### Matching a required ionisation energy within sheets that contain selenium

Using PBEsol in GPAW 26.7.0, we calculate the ionisation energy of 11 sheets that contain selenium in sequence until one reaches 5.515 eV within 0.040 eV. Before the calculations, each crystal structure was relaxed with PBE+D3(BJ). Previous calculations provide the following values of band gap for the candidates:

```
candidate	form	band gap (eV)
Pt2Se3S	single layer	0.180
WMoSe2S2	single layer	1.723
Hf3Se2S4	2 layers	0.662
PtSe2	single layer	1.296
Zr2HfSe6	single layer	0.345
LiHf2CuSe5	2 layers	0.247
HfSeS	parallel, S over S	0.496
BiSbTeSe2	single layer	0.852
Al2SeS	single layer	1.973
WMoSe4	2 layers	1.090
PtSnSe4	2 layers	0.609
```

Prior data on sheets that contain selenium link a larger band gap with a higher ionisation energy in most cases. This relation directs the search. For WMoSe4, the first candidate, the ionisation energy comes out as 5.058 eV. The result falls short of the target. We turn to WMoSe2S2, whose band gap is larger at 1.723 eV, and obtain 5.512 eV. After two runs, this crystal is identified as the one sought.